The biaxial strain in the (001) plane at which the density of Ga3As2N (I-4m2) reaches 5.75 g/cm³, within 0.01 g/cm³, was determined by calculations with LDA in GPAW 26.7.0. Runs can only be carried out at the following settings: -0.8, 0, +0.8 and +1.6 %.

The first run, at 0 %, gave 5.71 g/cm³. It is known that stretching a crystal usually lowers its density. With the current value too low, the search was therefore moved to −0.8 %, where 5.75 g/cm³ was found. The tolerance is met by this value, so the search was concluded.